To find the strain along [100] under uniaxial stress at which SiGe (Cm) attains a uniaxial stress of -2.22 GPa, within 0.40 GPa, we performed a series of LDA calculations with GPAW 26.7.0. Since runs are possible only at -3, -1.5, +1.5 and +3 %, the answer is restricted to these values.

Starting at -3 %, we obtain -4.32 GPa. It is known that more stretching needs more tensile stress. As the current result was too low, this pointed to +1.5 % as the next setting, and the run there gave 2.08 GPa. Drawing a straight line through the last two points suggests that the target is reached at roughly -1.5 %. At the nearest available setting, -1.5 %, the calculation yields -2.17 GPa. The result is thus within the tolerance, and the search concluded after three runs in total.